### Selection from crystals that contain yttrium by volume per atom

Among 13 crystals that contain yttrium, one with a volume per atom of 12.978 Å³, within 0.500 Å³, was sought. Each candidate was calculated in turn with MACE-MPA-0 in MACE.

For all candidates the mean atomic mass was known in advance:

```
candidate   structure  mean atomic mass (u)
YAu         CsCl type                 142.9
Ba2YCu3O6      P4/mmm                  54.2
YCdBrO2        P2_1/m                  62.6
YPt              Pnma                 142.0
Y2ScAlO6         I4/m                  34.6
Y2Tl2S3O           Pm                  87.3
KYMn2O6         P-6m2                  33.4
YSc3AlGaN6         C2                  33.7
YGa3InN5         Imm2                  48.3
Y4AlGaAs6        P3m1                  75.2
YCo3             R-3m                  66.4
YScN2            C2/m                  40.5
YZnNi4           Cmmm                  64.8
```

Previous results for crystals that contain yttrium indicated that the volume per atom mostly rose with the mean atomic mass, those with a higher mean atomic mass having a larger volume per atom. The search followed this.

The search began with Y2ScAlO6, which gave 11.507 Å³.

Since the value fell short of the target, YScN2, with its higher mean atomic mass of 40.5 u, was taken next, giving 13.219 Å³.

With 13.219 Å³, YScN2 was within the tolerance. The search ended after two runs.